A crystal with a specified effective hole mass from among crystals of space group Imm2

Calculations with the unnamed plane-wave code at the r2SCAN level were carried out candidate by candidate to find which of 12 crystals of space group Imm2 has an effective hole mass of 0.20 mₑ within 0.02 mₑ.

Table entries below give the band gap of each candidate as known from earlier calculations.

| candidate | band gap (eV) |
|---|---|
| NaLi2Lu3Rh3Sb3 | 0.689 |
| Mg5Hg2Te6Se | 1.628 |
| MgZn4S3O2 | 1.342 |
| Ga5AsP4 | 1.707 |
| Ga5SbAs4 | 0.517 |
| Zn5Hg2Te6Se | 0.805 |
| Al5Sb3As2 | 1.277 |
| SiGeSnPbO8 | 1.213 |
| Na2LiLu3Rh3Sb3 | 0.428 |
| In3As2P | 0.368 |
| Lu2Sc2Ga2InN7 | 1.431 |
| Al5As4P | 1.769 |

In earlier results for crystals of space group Imm2, crystals with a larger band gap mostly had a larger effective hole mass as well, which guides the selection here.

For the first candidate, MgZn4S3O2, the calculation gives 0.55 mₑ. As the result is too high, Zn5Hg2Te6Se was taken next because of its smaller band gap, 0.805 eV, and it gives 0.37 mₑ. The value lies above the target, and the next candidate, Ga5SbAs4, has a smaller band gap of 0.517 eV. It yields 0.10 mₑ. A linear estimate from the last two results places the target near a band gap of 0.624 eV. The closest remaining candidate is NaLi2Lu3Rh3Sb3, with 0.689 eV. It gives 0.21 mₑ. This crystal is therefore the one that was looked for, and the search ends after four runs.